Matching a required band gap within a set of crystals of space group R3

For 9 crystals of space group R3, the aim is to find one with a band gap of 2.38 eV (tolerance 0.20 eV). The band gap was obtained one candidate at a time, using PBE0 in VASP. The crystal structures had been relaxed beforehand with r2SCAN, a different method from the one used here. Already known for each candidate is the mean atomic mass, as listed here:

| candidate | mean atomic mass (u) |
|---|---|
| Al7As6P | 48 |
| In7As6P | 92 |
| Cd3Se2S | 88 |
| ScGaIn2O6 | 44 |
| ScGa3O6 | 35 |
| Sc3GaO6 | 30 |
| LaFeBi2O6 | 71 |
| Li7NbO6 | 17 |
| Ga7As6P | 69 |

Among crystals of space group R3, band gap mostly falls as mean atomic mass rises according to earlier results. This trend was used to pick the next candidate.

1. The search begins with Sc3GaO6. Its band gap comes out as 6.88 eV.
2. Too high a value is obtained, so the search moves to a higher mean atomic mass. Cd3Se2S, at 88 u, gives 2.32 eV.

The result lies within tolerance, so this is the crystal being searched for.